The task is to identify which of 14 crystals of space group I4/mmm that contain carbon has a formation energy of 0.7111 eV/atom, within 0.1000 eV/atom. The formation energy is calculated with r2SCAN+SOC in the unnamed code, one candidate at a time. Earlier calculations provide the mean nearest-neighbour distance for every candidate, as given in the following table.

| candidate | mean nearest-neighbour distance (Å) |
|---|---|
| Hf4CN2 | 2.24 |
| Ti3MoC4 | 2.15 |
| Hf2TaC3 | 2.25 |
| Ga2BC2 | 1.68 |
| Hf2TiC3 | 2.22 |
| Li2BC2 | 1.73 |
| Ti3VC4 | 2.13 |
| Ti3WC4 | 2.16 |
| Hf2TiCN2 | 2.20 |
| ZrHf2C3 | 2.32 |
| Hf2WC3 | 2.22 |
| Ti4CN2 | 2.08 |
| Ge2BC2 | 1.65 |
| Tl2BC2 | 1.87 |

Among crystals of space group I4/mmm that contain carbon, a larger mean nearest-neighbour distance has in earlier results mostly gone with a lower formation energy, and the selection is guided accordingly. The first calculation, for Hf2TiCN2, gives -1.6741 eV/atom. This is too low, so a crystal with a smaller mean nearest-neighbour distance is taken next. The choice is Ge2BC2, with a mean nearest-neighbour distance of 1.65 Å, and it gives 0.9526 eV/atom. A linear estimate from the last two results places the target near a mean nearest-neighbour distance of 1.70 Å. The nearest remaining candidate is Ga2BC2, with 1.68 Å, which yields 0.6545 eV/atom. It is thus the crystal that was sought, and the search ends here.